We want the biaxial strain in the (001) plane at which Nb (bcc) has an in-plane stress of 1.42 GPa, give or take 0.30 GPa. I used EAM in LAMMPS 22 Jul 2025 to find it. Any run would have to use one of -1.5, -0.75, +0.75 and +1.5 %.

The first run, at -0.75 %, gives -1.80 GPa.

Right now the value is too low. Since more stretching needs more tensile stress, I moved to +1.5 %. The value there is 2.89 GPa.

From the last two runs, a linear estimate gives about +0.79 %. The closest available choice is +0.75 %. The result there is 1.57 GPa.

That is within the tolerance, so the search stops here.